The aim is to find, among 9 crystals of space group C2/m, one with a Debye temperature of 597 K, within 20 K. Candidates are calculated one by one with LDA in VASP. Earlier calculations provide these mean nearest-neighbour distances for the candidates:

\begin{tabular}{lr}
\hline
candidate & mean nearest-neighbour distance (Å) \\
\hline
ScInCu2O4 & 1.8814 \\
ScInN2 & 2.2290 \\
CsK2Cl3 & 3.1924 \\
Cs5KCl6 & 3.3484 \\
Li2TaNbN4 & 2.1157 \\
MgP2O6 & 1.5808 \\
Sb4Te5Se & 2.9911 \\
Pb2SeS & 2.9556 \\
MgSiO3 & 1.6943 \\
\hline
\end{tabular}

In earlier results for crystals of space group C2/m, those with a larger mean nearest-neighbour distance mostly have a lower Debye temperature. The choice of candidate follows this trend.

The first run, on ScInCu2O4, yields 381 K.

Since the result lies below the target, MgP2O6 comes next, with a smaller mean nearest-neighbour distance of 1.5808 Å. Its value is 607 K.

That matches the target of 597 K, so this is the crystal sought. The search ends after two runs.